**The maximum zone-centre phonon frequency without LO shift of crystals that contain gallium and the choice of a crystal**

The question is which of 13 crystals that contain gallium has a maximum zone-centre phonon frequency without LO shift of 176.88 cm⁻¹, within 20.00 cm⁻¹. The maximum zone-centre phonon frequency without LO shift is calculated with CHGNet 0.3.0 in the chgnet package, one candidate at a time. Earlier calculations give the volume per atom of each candidate, as listed in the table below.

| candidate | volume per atom (Å³) |
|---|---|
| GaCuW2O8 (P2) | 11.289 |
| CsGaTc2O6 (P4/mmm) | 13.601 |
| AlGa2P3 (P3m1) | 20.860 |
| GaInSb2 (P3m1) | 33.157 |
| AgGaS2 (I-42d) | 22.047 |
| GaNi3 (Cu3Au type) | 11.411 |
| VGa (Cmcm) | 14.280 |
| Ga2InAs3 (I-4m2) | 25.761 |
| Ga2MoO6 (P4_2/mnm) | 10.777 |
| GaIn3N4 (Pm) | 14.893 |
| Ga4Sb3P (P-43m) | 27.027 |
| GaBO3 (R-3c) | 8.916 |
| ScAl2GaO6 (R3) | 9.818 |

Among crystals that contain gallium, a larger volume per atom has mostly come with a lower maximum zone-centre phonon frequency without LO shift in earlier results, which guides the selection.

The search starts with GaNi3, which gives 226.20 cm⁻¹. Since the result lies above the target, the next candidate should have a larger volume per atom. The choice is CsGaTc2O6 (13.601 Å³), giving 608.14 cm⁻¹. For CsGaTc2O6, the result departs from the target despite the rule of thumb. The volume per atom is evidently not the only factor, and the search proceeds. Since the result is too high, Ga2InAs3 is taken next, with its larger volume per atom of 25.761 Å³. It gives 180.36 cm⁻¹. With this value inside the tolerance, the search is complete after three runs.